Calculations with r2SCAN in GPAW are used to identify which of 14 crystals of space group P3m1 reaches an effective hole mass of 2.847 mₑ, within 0.070 mₑ. The candidates are treated one at a time. Before these calculations, the structures were relaxed with a different method, PBEsol.

Each candidate's band gap is known from earlier work of this kind and is shown in the following table.

```
candidate    band gap (eV)
AlBN2                  4.8
AlGa2N3                3.0
Mg4TeSeS2              2.1
Mg3Zn2CdSe6            1.9
Al2SbAs                0.8
Zn2TeS                 0.8
Zn2HgTeS2              0.3
CsHfTlF6               6.4
BeCd3SeS3              1.5
YScN2                  1.6
LuScO3                 4.1
AlBAsN                 0.8
YAlN2                  2.3
GaInBP3                0.4
```

For crystals of space group P3m1, earlier work suggests a general tendency: where the band gap is larger, the effective hole mass is mostly larger as well. The search makes use of this.

The first candidate is GaInBP3, whose effective hole mass comes out as 0.240 mₑ.

The result falls short of the target, and the search turns to a larger band gap. The choice is CsHfTlF6, at 6.4 eV, which yields 2.885 mₑ.

The result identifies this crystal as the one sought, which concludes the search.